Here 9 crystals of space group C2/c are screened for a maximum zone-centre phonon frequency without LO shift of 829 cm⁻¹, with a tolerance of 10 cm⁻¹, by calculating one candidate after the other with rigid-ion Morse in LAMMPS. Each candidate comes with a known mean atomic mass, listed here.

```
candidate  mean atomic mass (u)
SrCoGe2O6                  38.8
Sr2MnO3                    46.4
CaSn2O5                    44.7
ZrSi2O6                    27.0
MgTiO3                     24.0
SnSiO4                     35.1
ScAlO3                     24.0
Ba2MnO3                    62.9
SrNiSi2O6                  29.8
```

Since earlier results for crystals of space group C2/c show that a higher mean atomic mass mostly comes with a lower maximum zone-centre phonon frequency without LO shift, that relation is used to decide which candidate to try.

The search begins with SrCoGe2O6, for which the maximum zone-centre phonon frequency without LO shift is 951 cm⁻¹. The result is too high, so a crystal whose mean atomic mass is higher comes next. That is Sr2MnO3 (46.4 u), which gives 659 cm⁻¹. Following a linear estimate based on the last two results, a mean atomic mass near 42.0 u should hit the target. Among the candidates left, CaSn2O5 (44.7 u) is nearest and gives 833 cm⁻¹. This is the crystal we were looking for, so the search stops here.